**Finding a crystal among crystals of two elements that has the wanted density**

We looked for a crystal with a density of 6.6 g/cm³, give or take 0.2 g/cm³, among 13 crystals of two elements. Candidates were calculated one by one with PBEsol+D4 in VASP.

Here is the mean atomic mass of every candidate, known beforehand:

| candidate | structure | mean atomic mass (u) |
|---|---|---|
| GaN | rock salt | 41.9 |
| CdS | zinc blende | 72.2 |
| SrCl2 | fluorite | 52.8 |
| AlRu | CsCl type | 64.0 |
| MoTe2 | P6_3/mmc | 117.0 |
| Al2O3 | R-3c | 20.4 |
| ScGa3 | Cu3Au type | 63.5 |
| KI | rock salt | 83.0 |
| CdSe | zinc blende | 95.7 |
| PbO2 | fluorite | 79.7 |
| BN | R3m | 12.4 |
| MoSe2 | P6_3/mmc | 84.6 |
| BiS | CsCl type | 120.5 |

Among crystals of two elements, a higher mean atomic mass has mostly gone with a higher density in earlier results, and the search uses that as a guide.

1. We start with SrCl2, which gives 3.2 g/cm³.
2. The result is below the target, so the next candidate should have a higher mean atomic mass. MoSe2, with 84.6 u, comes out at 7.3 g/cm³.
3. The last two results, joined by a straight line, point to a mean atomic mass near 79.2 u. Of the remaining crystals, PbO2 fits best (79.7 u). Its result is 10.6 g/cm³.
4. The rule of thumb fails for PbO2, whose result is further from the target. So the mean atomic mass alone isn't enough, and the search continues. Since that is too high, we pick ScGa3, whose mean atomic mass is lower at 63.5 u. Its result is 6.6 g/cm³.

This is the crystal the search was after, found after four runs.